This entry searches 14 crystals that contain nitrogen for one with a density of 7.245 g/cm³, within 0.300 g/cm³. Each candidate is calculated in turn with PBEsol in VASP.

The table below gives the known mean atomic mass for each candidate.

```
candidate	mean atomic mass (u)
Hf3CN2 (P6_322)	95.92
Al2InAs2N (I-4m2)	55.44
Zr2HfSiN2 (Amm2)	69.51
Zr3NbMo2N6 (Cm)	53.54
HfV2N3 (I4/mmm)	53.73
Nb2VCN2 (P3m1)	46.13
V3WN4 (P-3m1)	49.09
VZn4N4 (P-43m)	40.94
AlGa7N8 (Cm)	39.19
MgSiGeSnN4 (Pm)	37.47
Y3Sc2AlN6 (Cm)	38.97
Zr5CN4 (C2/m)	52.42
TaNb7N8 (Pmm2)	58.96
ZrHf7N8 (P-6m2)	90.79
```

In earlier results for crystals that contain nitrogen, the ones with a higher mean atomic mass mostly had a higher density as well. This serves as a guide for the search.

The first candidate is Al2InAs2N, and its density comes out as 4.854 g/cm³.

Since the result is below the target, a crystal with a higher mean atomic mass comes next. Zr2HfSiN2, at 69.51 u, gives 6.973 g/cm³.

So this is the crystal in question, and the search stops after two runs.